This search asks at which share of La replaced by Y LaH2F (P6/mmm) reaches a band gap of 1.9 eV, within 0.1 eV. SIESTA with revPBE supplies the values. The crystal structures come from an earlier relaxation with PBEsol. Only the settings 0, 33.3, 66.7 and 100 % are available for a run, and the search stays within them.

The search begins at 33.3 %, which gives 2.2 eV.

The result lies above the target, and one run leaves the direction open. We therefore calculate at 66.7 % and find 1.8 eV.

With this value inside the tolerance, no further run is needed.

If we interpolate between the runs, we expect exactly 1.9 eV at about 58.4 %.